Selecting crystals that contain aluminium by band gap

Target: a band gap of 4.7 eV (within 0.2 eV) among 14 crystals that contain aluminium. Candidates are calculated one at a time with PBE using CP2K 2026.2. The geometries were relaxed with LDA prior to these calculations. Known values of mean atomic mass for all candidates:

```
candidate,structure,mean atomic mass (u)
Al4Sb2AsN,R3m,55
ScAlO3,R3c,24
LaNb2AlO8,C2,40
LuYAl2O6,I-42m,41
AlCuAgPt,P4/mmm,98
ScAlN2,C2/m,25
AlGa2As3,P3m1,65
NbCrAlC,P6_3mc,46
YAlO3,P3m1,33
YSc2AlO6,R3,30
KYAl8,C2/m,34
Al3In5P4N4,Cm,52
AlGa2N3,P3m1,35
Al2Ga3As2P3,R3m,51
```

Among crystals that contain aluminium, a higher mean atomic mass has mostly gone with a smaller band gap in earlier results. The choice of the next candidate relies on this, within crystals that contain aluminium only.

The first candidate is AlGa2As3, with a band gap of 0.9 eV. Below target, so a lower mean atomic mass is needed. ScAlN2, at 25 u, gives 0.7 eV. With ScAlN2, the result moved the wrong way despite its mean atomic mass. Other factors play a part, and the search goes on. The next candidate, ScAlO3, has a lower mean atomic mass of 24 u and gives 4.8 eV. The search stops here, since this crystal meets the target. Total: three runs.